Target: a formation energy of -2.76 eV/atom, within 0.10 eV/atom, for one of 14 crystals that contain strontium. Calculations are done one at a time with PBEsol in SIESTA 5.4.2.

Already available for all candidates is the mean atomic mass:

```
candidate   structure  mean atomic mass (u)
SrZrRuPbO6       Pmmm                  58.3
SrCdFeBi       I4/mmm                 116.2
SrCuAgGe2       I-4m2                  80.9
SrLaCuO4         Cmcm                  50.6
SrMnAgAs2       I-4m2                  80.1
Ba3SrTa2O9      P-3m1                  67.0
SrHfB4C4         P4/m                  35.7
SrLiAs          P-6m2                  56.5
Sr5AlAg4       P4/mmm                  89.7
SrTiO3         P4/mbm                  36.7
Sr2HfSnO6        I4/m                  56.8
SrRuSe3          Imma                  85.1
Ba2SrRuO6         R-3                  55.9
SrTiGa2Pt2       Imm2                 110.8
```

Earlier results for crystals that contain strontium show that those with a higher mean atomic mass mostly have a higher formation energy. This guides the choice. For SrRuSe3, taken first, the formation energy is -0.74 eV/atom. To bring the value down, SrTiO3 is chosen (mean atomic mass 36.7 u, lower). Result: -3.43 eV/atom. Linear estimate: target at a mean atomic mass near 48.8 u. Of the remaining candidates, SrLaCuO4 at 50.6 u comes closest. Result: -2.51 eV/atom. Stopping here. Between 36.7 u and 50.6 u is where the mean atomic mass of the wanted crystal should be, judging by the results and the search rule, yet every remaining candidate falls outside that range. SrLaCuO4 came closest, with -2.51 eV/atom. The target was -2.76 eV/atom.